Ti2SiC (Pmm2): the biaxial strain in the (001) plane is sought at which the density equals 4.15 g/cm³ within 0.01 g/cm³. Runs use PBEsol in GPAW. Runs are available only at 0, +0.8, +1.6 and +2.4 %.

The first run, at 0 %, gives 4.24 g/cm³. The value is too high. Since stretching a crystal usually lowers its density, the next setting is +1.6 %, which gives 4.15 g/cm³. The target was 4.15 g/cm³. This result is within tolerance, and the search stops here.